**The effective electron mass of crystals of four elements and a search for a set value**

We search 12 crystals of four elements for an effective electron mass of 0.196 mₑ, allowing 0.040 mₑ. One candidate at a time is calculated with PBEsol in Quantum ESPRESSO 7.5.

Before the search, the minimum direct gap of each candidate is known from previous calculations, as listed below.

| candidate | minimum direct gap (eV) |
|---|---|
| Y2GaInN4 (R3m) | 1.167 |
| Mg2Cd2HgTe5 (R3m) | 0.460 |
| YAl4Ga3N8 (Pm) | 2.579 |
| Ba2ZnWO6 (Fm-3m) | 3.136 |
| TlAgGeF6 (F-43m) | 2.908 |
| Li2TlBiCl6 (Fm-3m) | 1.415 |
| Al2Ga2InAs5 (I-4m2) | 0.584 |
| GaPbBO4 (Pnma) | 3.259 |
| Cs4HfSnCl12 (R-3m) | 2.924 |
| MgZn3SeS3 (R3m) | 1.578 |
| GaIn4AsP4 (Cm) | 0.385 |
| ScAlBi2O6 (C2/m) | 1.666 |

For crystals of four elements, earlier results link minimum direct gap and effective electron mass: where the minimum direct gap is larger, the effective electron mass is mostly larger. This trend guides the choice.

The calculation for GaPbBO4, the first candidate, gives 0.699 mₑ. The value exceeds the target. A crystal with a smaller minimum direct gap is next, YAl4Ga3N8 with 2.579 eV, and it gives 0.249 mₑ. Above the target: the next choice is ScAlBi2O6, with a smaller minimum direct gap of 1.666 eV, giving 0.220 mₑ. ScAlBi2O6 meets the target with 0.220 mₑ.